The question in this section is which of 12 films that contain zirconium has a minimum direct gap of 1.7 eV, to within 0.1 eV. The minimum direct gap was calculated one candidate at a time with PBEsol in the unnamed code.

The following table shows the mean nearest-neighbour distance of each candidate, which was obtained in earlier calculations.

```
candidate,crystal structure,film,mean nearest-neighbour distance (Å)
Zr5Si5S4O16(001),–,"13 Å, S at the surface",1.798
Zr2AuIrSn2(11-20),R3m,4.5 Å,2.624
ZrGeO4(010),Cmmm,13.4 Å,1.929
Sr2ZrTiO6(100),I4/m,11.2 Å,2.041
ScZrTaO6(100),P4_2nm,4.8 Å,1.913
ZrSeO(001),P2_13,8.7 Å,2.202
ZrTiO4(001),P2/c,10.2 Å,1.927
Sr2ZrHfO6(100),I4/m,11.5 Å,2.114
ZrHfO4(100),I-4m2,6.0 Å,1.982
ZrSe2(100),P2_1/c,12.8 Å,2.595
ZrGe2O6(10-11),P-31m,12.4 Å,1.875
ZrHfC2(10-10),R-3m,3.8 Å,2.161
```

In earlier results for films that contain zirconium, the mean nearest-neighbour distance and the minimum direct gap mostly move in opposite directions, with a larger mean nearest-neighbour distance going with a smaller minimum direct gap, and this guided the choice.

1. The calculation for ScZrTaO6(100), the first candidate, gives 4.0 eV.
2. Since the result is too high, I moved to ZrSeO(001), whose mean nearest-neighbour distance is larger at 2.202 Å, and this gives 1.8 eV.

This is close enough to 1.7 eV to meet the tolerance, so this crystal is the one that was wanted.